I wanted to find the pressure at which InAsO4 (Cmmm) has a lattice parameter b of 6.829 Å, give or take 0.010 Å, and used PBE in VASP to get there. Runs are only possible at 0, 2.5, 5 and 10 GPa, so I'll stick to those.

My first run was at 2.5 GPa, which gives 6.879 Å. The current value is too high. I went to 10 GPa because pressure usually shortens the lattice parameters, and that run returned 6.745 Å. Linearly, the last two runs point to about 5.3 GPa. I used 5 GPa, the nearest available setting, which comes out at 6.829 Å. That falls inside the tolerance, and the search took three runs in total.